Crystals that contain iron: selection of a crystal with a given Fermi velocity

This search concerns 12 crystals that contain iron, of which one with a Fermi velocity within 0.1 ×10⁵ m/s of 2.3 ×10⁵ m/s is to be found. Each candidate is evaluated separately in VASP 6.6.1 with PBE. The mean atomic mass is known for all candidates, as shown in the table.

| candidate | structure | mean atomic mass (u) |
|---|---|---|
| FeCo2 | P-3m1 | 57.9 |
| FeNi2Pt | R-3m | 92.1 |
| TiFeCoNi | P4mm | 55.3 |
| MnFe2Ni | P4mm | 56.3 |
| LiFeNiPt | Pmmm | 79.1 |
| Fe2CoNi | P4mm | 57.3 |
| TiFeSn | half-Heusler | 74.1 |
| TaFe3 | Fm-3m | 87.1 |
| Fe2NiPt | Cmmm | 91.4 |
| Fe2CoNi | P3m1 | 57.3 |
| Fe2PI | P-6m2 | 67.4 |
| Fe2CoPd | P-6m2 | 69.3 |

In earlier results for crystals that contain iron, the mean atomic mass and the Fermi velocity mostly rise together: a higher mean atomic mass goes with a higher Fermi velocity. This trend is used in selecting the next candidate. The search begins with FeNi2Pt, giving 3.2 ×10⁵ m/s. To bring the value down, the search moved to a lower mean atomic mass: Fe2CoPd, with 69.3 u, gave 2.3 ×10⁵ m/s. With this result inside the tolerance, the search among the crystals was concluded after two runs.